### Finding the biaxial strain in the (11-20) plane at which NbN (WC type) reaches a target volume per atom

This section determines which biaxial strain in the (11-20) plane brings the volume per atom of NbN (WC type) to 10.82 Å³ within 0.03 Å³, using PBEsol in the unnamed code. Calculations are available only at -2, -1, 0, +1 and +2 %.

The initial run is made at 0 % and gives 10.65 Å³. So far the value is too low. It is known that stretching a crystal usually gives it more volume. The next run accordingly used +1 % and obtained 10.81 Å³. With this result inside the tolerance, the search is complete.